Aim of this series: the biaxial strain in the (001) plane giving La2MgO4 (I4/mmm) a minimum direct gap of 3.029 eV within 0.007 eV, found from runs with LAK in VASP. Settings available for the runs: -0.8, 0, +0.8 and +1.6 %. Nothing in between could be run.

A first calculation at +0.8 % gave 3.123 eV.

Too high. With only one point the direction was not known, so a second run followed at -0.8 %, giving 3.029 eV.

The result lay within the tolerance, so the search stopped there.